### Target formation energy in crystals that contain zirconium: candidate search

11 crystals that contain zirconium are candidates. Goal: formation energy -0.642 eV/atom within 0.100 eV/atom. The formation energy of each is computed in turn with PBE in SIESTA 5.4.2. The table lists the mean atomic mass of each candidate, known beforehand.

```
candidate,structure,mean atomic mass (u)
ZrTi2NbO8,Imm2,34.0
Zr4Ni7Ge6,Im-3m,71.3
Sr2ZrPbO6,Fm-3m,57.0
ZrHf2MoN4,P4mm,75.0
ZrHfSiGeO8,I-4,41.5
ZrTaSi4,F222,64.1
ZrTaMo,Cmmm,122.7
ZrHf2SiO8,P-4m2,50.4
ZrW3N4,Pm-3m,87.3
ZrHfTiN3,I4mm,59.9
ZrTaCN,R3m,74.5
```

For crystals that contain zirconium, earlier results indicate that mean atomic masses and formation energies mostly rise together. Candidates are chosen accordingly. Starting with ZrTaMo, the calculation gives 0.082 eV/atom. A candidate with a lower mean atomic mass should bring the value down. The next one is ZrW3N4, whose mean atomic mass is 87.3 u, and it gives -0.404 eV/atom. Linear estimate: target at mean atomic mass ≈ 70.0 u. The closest remaining candidate, Zr4Ni7Ge6 at 71.3 u, gives -0.598 eV/atom. This crystal satisfies the search for -0.642 eV/atom. Total: three runs.